A crystal with a given density among crystals of space group P3m1

Search over 11 crystals of space group P3m1 for a density of 5.4 g/cm³ within 0.1 g/cm³. Method: AM05 in ABINIT, one candidate per run.

The mean atomic mass, already known, is listed for each candidate:

| candidate | mean atomic mass (u) |
|---|---|
| AlBSbP | 48 |
| AlGaBN3 | 25 |
| YAlBN3 | 28 |
| InBSbP | 70 |
| GaAlN2 | 31 |
| ScAlBN3 | 21 |
| SiSn7 | 107 |
| GaBSbP | 58 |
| AlInBN3 | 32 |
| Mg2TeSe | 64 |
| HfSiC2 | 58 |

For crystals of space group P3m1, earlier results link a higher mean atomic mass mostly to a higher density. The next candidate is picked accordingly.

The first candidate is AlInBN3, with a density of 5.1 g/cm³.

Too low, hence AlBSbP, with mean atomic mass 48 u, which is higher. It gives 4.1 g/cm³.

Against the rule of thumb, AlBSbP lands further from the target. Mean atomic mass alone does not decide, and the search goes on. To bring the value up to the target, we chose a crystal with a higher mean atomic mass, namely Mg2TeSe at 64 u. The result is 3.5 g/cm³.

The result for Mg2TeSe moved away from the target, against the rule of thumb, so mean atomic mass is not all that counts. The search continues. Since that falls short, I pick SiSn7, with the higher mean atomic mass of 107 u. Its result is 5.4 g/cm³.

The result meets 5.4 g/cm³ within the tolerance, and this crystal is the one looked for.